This section asks which of 8 crystals of space group P6_3/mmc reaches a basal-plane thermal expansion coefficient at 300 K of 24.79 ×10⁻⁶/K, to within 0.70 ×10⁻⁶/K. Candidates are calculated one by one with PET-OMAD-S in UPET.

The bulk modulus of each candidate is known from earlier calculations. The following table lists these values.

| candidate | bulk modulus (GPa) |
|---|---|
| AlAgO2 | 165 |
| GaAuO2 | 167 |
| InAgO2 | 120 |
| LiO | 77 |
| GaAgO2 | 148 |
| SrLiP | 45 |
| BaLiBi | 27 |
| AlInO3 | 192 |

Earlier results for crystals of space group P6_3/mmc point to a relation between bulk modulus and basal-plane thermal expansion coefficient at 300 K. A higher bulk modulus mostly comes with a smaller basal-plane thermal expansion coefficient at 300 K. The search is guided by this relation.

1. The first calculation is for GaAgO2. It yields a basal-plane thermal expansion coefficient at 300 K of 11.17 ×10⁻⁶/K.
2. Since the result is too low, SrLiP is chosen next for its lower bulk modulus of 45 GPa. It yields 24.67 ×10⁻⁶/K.

The result meets the target of 24.79 ×10⁻⁶/K within the tolerance. This crystal is the one sought, and the search ends after two runs.